## Searching crystals that contain aluminium for a chosen longitudinal speed of sound

The target is a longitudinal speed of sound of 4.49 km/s, with a tolerance of 0.10 km/s. There are 11 crystals that contain aluminium to choose from. We calculate them one at a time, with PET-OMAD-S in UPET 0.3.1.

Before we start, let us look at what is known. Earlier calculations provide the volume per atom of each candidate. The table lists them.

```
candidate    structure  volume per atom (Å³)
TaNbAl10           R-3                  15.9
LiAlTe2          I-42d                  29.4
Al2CuIr         P4/mmm                  13.1
Al4SbAs2P          R3m                  23.6
ScAlO3             R3c                   9.8
Al4Ga4Sb6PN      I-42m                  24.8
AlGaAg2Se4         I-4                  24.2
Al2Ga4As3P3         C2                  21.4
Al2Mo           P4/mmm                  18.7
AlIn2N3           P3m1                  13.8
Sc2AlGa3          R-3m                  17.1
```

For crystals that contain aluminium, a larger volume per atom mostly goes with a lower longitudinal speed of sound. Earlier results show this. It helps us pick the next candidate.

1. Our first choice is Sc2AlGa3. For it we obtain 5.50 km/s.
2. This result is too high. So we pick a crystal with a larger volume per atom. We choose Al2Ga4As3P3, whose volume per atom is 21.4 Å³. It gives 5.48 km/s.
3. The result is above what we want. We turn to Al4Ga4Sb6PN, which has a larger volume per atom of 24.8 Å³. Its calculation gives 4.47 km/s.

This crystal is the one we wanted. The search ends after three runs.